The aim is to find the shear strain between [001] and [110] at which SnS2 (Fd-3m) has a band gap of 1.507 eV to within 0.006 eV. Each run is an r2SCAN calculation in VASP. Only 0, +1.2, +2.4 and +3.6 % can be used as settings for the runs.

We start at 0 % and obtain 1.536 eV. Since the first run, at the extreme setting, came out too high, the search can only move in one direction. +1.2 % comes next and gives 1.503 eV. This is within the tolerance, so the search ends after two runs.